### Searching crystals that contain gallium for a chosen shear modulus

The search covers 12 crystals that contain gallium, looking for one with a shear modulus of 30 GPa, within 2 GPa. Each candidate is calculated separately with PBE in the unnamed code.

The following table lists the formation energy of the candidates, known from earlier calculations.

```
candidate                  formation energy (eV/atom)
Ga4Sb2AsP (Pm)                                 −0.228
YGaO3 (R3c)                                    −2.644
Al2Ga2SbAs2P (P2)                              −0.343
AlGaIn2Sb4 (Cm)                                −0.135
Sc3Ga2InN6 (C2/m)                              −0.802
ScAlGa2N4 (P-42m)                              −0.892
GaIn2As2P (Imm2)                               −0.265
Ga7Sb3As2P2 (P1)                               −0.259
Sc2Al4GaInO12 (P-1)                            −2.595
AlGaO3 (cubic perovskite)                      −1.521
Y2Sc3GaN6 (R3)                                 −1.399
YSc2GaN4 (R3m)                                 −1.300
```

A pattern from earlier results for crystals that contain gallium helps here: those whose formation energy is higher mostly have a shear modulus that is lower.

1. For YSc2GaN4, the first candidate, the result is 86 GPa.
2. The result is too high. Aiming lower, we pick a candidate with a higher formation energy, namely AlGaIn2Sb4 with −0.135 eV/atom, and obtain 23 GPa.
3. The last two results, taken along a straight line, suggest a formation energy of about −0.264 eV/atom. Among the remaining candidates, GaIn2As2P with −0.265 eV/atom lies closest. Its result is 31 GPa.

That is close enough to the target to end the search, after three runs, with this crystal.